Which of 10 crystals that contain selenium has a volume per atom of 17.29 Å³, to within 0.40 Å³? Calculations with r2SCAN in GPAW, one candidate at a time, answer this.

The following table lists the candidates together with their mean atomic mass, known beforehand.

```
candidate         structure  mean atomic mass (u)
TlBiTeSe                R3m                154.98
SnPbSe2              P4/mmm                120.96
CsNbSe3    cubic perovskite                 92.55
KCu4Se3              P4/mmm                 66.27
Li4SeS3                P3m1                 25.36
MgCd2Se2S              P3m1                 73.19
Rb2SeCl6              Fm-3m                 51.40
Al4SeC2S                I-4                 30.37
ZrWSn2Se8              C2/m                 95.35
MgSnSeS                Pmm2                 63.51
```

In earlier work on crystals that contain selenium, the volume per atom has generally been larger where the mean atomic mass is higher, so we pick candidates with that in mind.

We start with MgSnSeS, which gives 23.71 Å³. The result is too high. Choosing a lower mean atomic mass, we take Li4SeS3, whose mean atomic mass is 25.36 u, and get 17.30 Å³. This is the crystal in question, found after two runs.